We look for the thickness of a film with (100) faces that brings the mean nearest-neighbour distance of CuSbS2 (Pnma) to 2.3295 Å within 0.0007 Å, using PBEsol in VASP. Runs are possible at 6, 9, 12 and 15 Å, and at no other setting.

The first run, at 6 Å, gives 2.3469 Å.

The run at the extreme setting returns a value above the target. This leaves settings on one side only, and the next candidate there is 9 Å. It yields 2.3334 Å.

The direction is right, the step too small. At 12 Å, further on, we obtain 2.3311 Å.

We continue in the same direction to 15 Å and get 2.3293 Å.

With this run the target 2.3295 Å is met within the tolerance. The search is complete after four runs.